The mean nearest-neighbour distance of Rb2MgZnF6 (P4/mmm) should reach 2.1962 Å within 0.0008 Å. The biaxial strain in the (001) plane is varied to find the point. Method: PET-OMAD-S, program: UPET. The available settings are -0.75, 0, +0.75 and +1.5 %. No others can be run.

Starting point: 0 %. Result: 2.2044 Å. The result is too high. From physics, stretching a crystal usually moves its atoms apart. That points to -0.75 % as the next setting. -0.75 % gives 2.1957 Å. This is close enough. The search is complete after two runs. Interpolation between the runs puts exactly 2.1962 Å at about -0.707 %.